Using PBEsol in VASP 6.6.1, runs at several settings of share of Br replaced by I are made until the mean nearest-neighbour distance of Cs2AgBiBr6 (Fm-3m) lies within 0.010 Å of 3.097 Å. Results can be obtained for 0, 33.3, 66.7, 83.3 and 100 %, and for no other settings.

Run one is made at 100 % and gives 3.192 Å.

At the outermost setting the value was already too high. The remaining settings therefore all lie on one side, and 66.7 % comes next, giving 3.102 Å.

Here the result meets the target of 3.097 Å within the tolerance, and the search is finished.